# Screening crystals that contain oxygen for a target minimum direct gap

Which of 11 crystals that contain oxygen has a minimum direct gap of 3.3 eV, to within 0.1 eV? Each candidate is calculated in turn with rev-vdW-DF2 in Quantum ESPRESSO. The crystal structures were relaxed beforehand with PBE.

The candidates are listed below with their mean atomic mass, which is already known.

| candidate | structure | mean atomic mass (u) |
|---|---|---|
| ZrHfO4 | Pc | 55.62 |
| LiSbO3 | R-3 | 35.34 |
| HfSnO4 | P2/c | 60.20 |
| LuYO3 | P3m1 | 62.37 |
| ScTa2GaO8 | Imm2 | 50.38 |
| Zn5CdO6 | P3m1 | 44.61 |
| ZrHfO4 | Cmmm | 55.62 |
| ZrHfO4 | P-4m2 | 55.62 |
| KZr2BiO6 | Pmm2 | 52.65 |
| ZrHfO4 | Pmmn | 55.62 |
| Sr2TaAlO6 | Fm-3m | 47.92 |

In earlier results for crystals that contain oxygen, those with a higher mean atomic mass have mostly had a larger minimum direct gap. This trend, which holds for crystals that contain oxygen, is used to guide the choice.

1. The first candidate is LuYO3, with a minimum direct gap of 4.3 eV.
2. Too high, so ZrHfO4 (Cmmm) is chosen next for its lower mean atomic mass of 55.62 u. Its result is 3.6 eV.
3. A linear estimate from the last two results points to a mean atomic mass of roughly 52.73 u. The closest remaining candidate is KZr2BiO6, at 52.65 u, which gives 3.3 eV.

The target is met by KZr2BiO6, at 3.3 eV, after three runs.